### Finding the pressure at which BaHfTi2O7 (Imma) reaches a target lattice parameter b

At which pressure does the lattice parameter b of BaHfTi2O7 (Imma) come to 7.31 Å, within 0.01 Å? This was determined from PBEsol calculations in the unnamed code. Only the settings 0, 4, 8, 12 and 16 GPa are accessible in the present set of runs.

At 0 GPa, the initial calculation yields 7.36 Å.

At this stage the result was too high. It is known that pressure usually shortens the lattice parameters, so 8 GPa was chosen next, giving 7.26 Å.

At 4 GPa, the setting closest to the linear estimate of 4.0 GPa, the result is 7.31 Å.

The result agrees with the target of 7.31 Å within the tolerance, so the search stopped here.